The task is to find the share of Hf replaced by Zr at which HfS2 (CdI2 type) has a volume per atom of 22.89 Å³, within 0.02 Å³. Calculations with rVV10, run in the unnamed plane-wave code, provide the answer. The available runs cover 0, 25, 50, 75 and 100 % and nothing in between.

At 25 %, the first calculation yields 22.81 Å³. This falls short of the target, but with only one result the direction is unclear. A second run at 75 % gives 22.99 Å³.

A linear estimate based on the last two runs lands at about 47 %, so the next run uses 50 %, the nearest available setting. It gives 22.90 Å³. This result falls inside the tolerance, and the search stops here.